A mean nearest-neighbour distance of 2.209 Å, within 0.030 Å, is looked for among 10 crystals that contain lead. Candidates are calculated singly with SevenNet-0 in SevenNet.

Known values of mean atomic mass for all candidates are given in the following table.

| candidate | structure | mean atomic mass (u) |
|---|---|---|
| HfTiPb2O6 | Fm-3m | 73.68 |
| ZrTaPb2O6 | P4/mmm | 78.26 |
| HfCd2PbO6 | I4/m | 70.65 |
| CuPb3Te2Se2 | Pm | 137.29 |
| ZrAl2PbO6 | R32 | 44.84 |
| Zr6SnPbO8F12 | F-43m | 43.90 |
| CdPbSeS | R3m | 107.66 |
| Lu3PbS4 | Pm-3m | 107.54 |
| SnPb3Te3Se | P4/mmm | 150.26 |
| Ge2Sn2Pb3C3 | R3m | 104.03 |

The candidates were chosen with the help of a trend seen in earlier results for crystals that contain lead: where the mean atomic mass is higher, the mean nearest-neighbour distance is mostly larger as well.

The search is started with HfCd2PbO6. Its mean nearest-neighbour distance is found to be 2.144 Å. The value lies below the target, and a candidate with a higher mean atomic mass is taken: ZrTaPb2O6 (78.26 u), which gives 2.222 Å. The search ends with ZrTaPb2O6, where 2.222 Å is found, after two runs in all.